The question addressed was at what biaxial strain in the (001) plane the maximum zone-centre phonon frequency without LO shift of CaPd2P2 (I4/mmm) would be 433 cm⁻¹, with a tolerance of 1 cm⁻¹. It was answered by a series of PBEsol calculations in VASP. Only the settings 0, +1, +2 and +3 % were accessible to the calculations.

Starting at +2 %, the calculation gave a value of 439 cm⁻¹. The result exceeded the target. With only one run, the direction of change was not yet known, so a further run was made at 0 %, which gave 449 cm⁻¹.

The last two results, joined by a straight line, pointed to roughly +3.2 %. Since +3 % was the nearest available setting, the run was made there, giving 433 cm⁻¹. This value satisfied the tolerance set for the target, and the search finished after three runs in total.

The runs were made in the order shown in the table below.

| strain (%) | max. phonon at Γ, no LO shift (cm⁻¹) |
|---|---|
| 2 | 439 |
| 0 | 449 |
| 3 | 433 |